## Matching a desired change in volume per atom within a set of point defects in crystals that contain hafnium

Which of 10 point defects in crystals that contain hafnium reaches a change in volume per atom of 1.786 %, within 0.100 %? To answer this, I computed the change in volume per atom of one candidate at a time with r2SCAN+D3(BJ) in GPAW. The following table gives the previously calculated distance to the site's neighbours for each candidate.

| candidate | crystal structure | defect | mean distance to neighbours (Å) |
|---|---|---|---|
| HfWS4 | P-6m2 | 25% P | 2.712 |
| HfSn4Se10 | P-3m1 | 25% Bi | 2.838 |
| HfPtTeSe3 | Pm | 16.7% I | 2.861 |
| HfSiTe | P4/nmm | 25% Zr | 2.853 |
| Hf2Se3S | Pm | Te-doped, cell of 24 atoms | 2.869 |
| HfTiSe2S2 | P3m1 | Bi-doped, cell of 24 atoms | 3.081 |
| HfTiSe4 | P-3m1 | 25% Cl | 2.620 |
| ZrHfS4 | P-3m1 | Se-doped, cell of 24 atoms | 2.664 |
| ZrHf4S10 | C2/m | 10% As | 2.706 |
| HfSe2 | CdI2 type | I-doped, cell of 27 atoms | 2.960 |

Within point defects in crystals that contain hafnium, earlier calculations show that the change in volume per atom mostly rises together with the distance to the site's neighbours, such that a larger distance to the site's neighbours means a larger change in volume per atom. The search followed this trend. I started the search with Se-doped ZrHfS4, whose change in volume per atom came out as 0.907 %. This is too low, so I turned to a crystal with a larger distance to the site's neighbours: HfWS4 with 25% P, whose distance to the site's neighbours is 2.712 Å. It gave −1.832 %. The calculation for HfWS4 with 25% P departs from the rule of thumb, moving away from the target. Other factors besides the distance to the site's neighbours evidently play a role. I proceeded with the search. With the result too low, I selected Te-doped Hf2Se3S, which has a larger distance to the site's neighbours of 2.869 Å. It yielded 1.871 %. This agrees with 1.786 % within the tolerance, so no further candidates needed to be examined.